The task is to find, among 8 crystals of three elements, one with a formation energy of -1.6161 eV/atom within 0.0700 eV/atom. Candidates are calculated one after another using LDA in VASP 6.6.1. For every candidate, the mean atomic mass is already known and is given in the following table.

| candidate | structure | mean atomic mass (u) |
|---|---|---|
| Sb4Te5Se | C2/m | 120 |
| Tl2TeCl6 | Fm-3m | 83 |
| Sc3ZnO | Pm-3m | 43 |
| TaMo5N6 | C2/m | 62 |
| ScAlN2 | C2/m | 25 |
| GePbBi2 | R3m | 174 |
| GaCu3N | Pm-3m | 55 |
| MgZrN2 | P3m1 | 36 |

To guide the choice, we rely on earlier results for crystals of three elements: where the mean atomic mass is higher, the formation energy is mostly higher as well.

The search begins with TaMo5N6, for which the result is -0.9405 eV/atom.

To bring the value down, we pick a crystal with a lower mean atomic mass: ScAlN2, at 25 u. This gives -1.8592 eV/atom.

The last two results, joined by a straight line, point to a mean atomic mass near 35 u. We therefore try MgZrN2 (36 u), the nearest remaining candidate, and obtain -1.6368 eV/atom.

That matches the target of -1.6161 eV/atom within the tolerance, and the search is complete after three runs.